We want to find the biaxial strain in the (010) plane that brings the minimum optical phonon frequency of TiO2 (Pbcn) to 150 cm⁻¹, with a tolerance of 2 cm⁻¹, using PBE calculations in VASP 6.6.1. Only the settings -3, -1.5, 0 and +1.5 % are open to calculation, so the search proceeds over this list alone.

At -3 %, the starting point, the result is 153 cm⁻¹. The first run sat at the very edge of the available settings, and its value came out too high. That leaves only one direction in which to move, so the next run uses 0 %. The result is 132 cm⁻¹.

Since the target falls between the values at -3 % and 0 %, we try -1.5 %, a setting in between, and obtain 145 cm⁻¹. Both neighbouring settings, -3 % and -1.5 %, miss the target of 150 cm⁻¹, one from each side, and neither comes within the tolerance. We therefore take the closer, -3 %, with 153 cm⁻¹. A linear estimate between the two results suggests that the target would be met at about -2.4 %, a setting not among those available.